### Looking through crystals that contain germanium for a set value of effective electron mass

Aim: find among 15 crystals that contain germanium one whose effective electron mass is 0.635 mₑ, within 0.020 mₑ. Candidates are run one by one with PBE in VASP.

The band gap of each candidate is known from earlier calculations:

| candidate | structure | band gap (eV) |
|---|---|---|
| SiGeSnO6 | Cc | 2.440 |
| Zn2GeSnO6 | Ima2 | 1.744 |
| K2Hg3Ge2Se8 | C2 | 1.016 |
| Si3GeO8 | P3 | 4.560 |
| ZrHfGe2O8 | C2/m | 1.399 |
| ZnGeN2 | P2_1/c | 1.487 |
| Si5GeC6 | P31m | 2.380 |
| Lu2SiGeO7 | Cm | 4.349 |
| Hf2Ge3SnN8 | Pm | 1.086 |
| GeTe | rock salt | 0.376 |
| Si2GeSnO8 | P3m1 | 2.867 |
| HfGeSn2O8 | Cm | 1.806 |
| HfSiGe2O8 | P3 | 3.568 |
| SiGeSn2O8 | P-1 | 1.249 |
| Zn4SiGeSn2N8 | P1 | 1.130 |

For crystals that contain germanium, earlier data show a larger effective electron mass mostly accompanying a larger band gap. That trend informs which candidate comes next.

Starting with Lu2SiGeO7: 0.436 mₑ. The value falls short, so we pick Si3GeO8, with a larger band gap of 4.560 eV. Result: 0.635 mₑ. This is the crystal we were looking for, so the search stops here.